Locating a crystal with a given maximum zone-centre phonon frequency without LO shift among crystals of four elements

The task is to find, among 8 crystals of four elements, a crystal whose maximum zone-centre phonon frequency without LO shift is 291.8 cm⁻¹ to within 20.0 cm⁻¹. Candidates are computed one by one with PBE in VASP 6.6.1.

For reference, the table below lists the mean nearest-neighbour distance of every candidate, taken from earlier calculations.

| candidate | structure | mean nearest-neighbour distance (Å) |
|---|---|---|
| AlCoAgPt | P4mm | 2.58 |
| Sr2ZrTiO6 | Pmm2 | 2.13 |
| AlIn2SbP2 | I-4m2 | 2.56 |
| AlGa2AsN4 | Pm | 1.94 |
| Zn2BeSeS2 | P3m1 | 2.26 |
| ScGa2InSe6 | P-3m1 | 2.60 |
| Li2HfWO6 | R3 | 1.97 |
| CsLiMoO4 | I-4 | 2.01 |

Among crystals of four elements, a larger mean nearest-neighbour distance has mostly gone together with a lower maximum zone-centre phonon frequency without LO shift in earlier results, and we use this to choose.

The first candidate is AlGa2AsN4, with a maximum zone-centre phonon frequency without LO shift of 793.5 cm⁻¹.

The value exceeds the target, so we turn to a crystal with a larger mean nearest-neighbour distance. For AlIn2SbP2, at 2.56 Å, the result is 363.2 cm⁻¹.

A linear estimate based on the last two results suggests a mean nearest-neighbour distance of about 2.66 Å. We therefore calculate ScGa2InSe6, whose mean nearest-neighbour distance of 2.60 Å is the nearest remaining, and find 234.8 cm⁻¹.

To bring the value up, we pick AlCoAgPt, whose mean nearest-neighbour distance of 2.58 Å is smaller. This yields 270.5 cm⁻¹.

The search ends without a match. On the results so far and the rule guiding the search, the crystal sought should have a mean nearest-neighbour distance between 2.56 Å and 2.58 Å, yet none of the untried candidates falls in that range. The closest result was that of AlCoAgPt, at 270.5 cm⁻¹.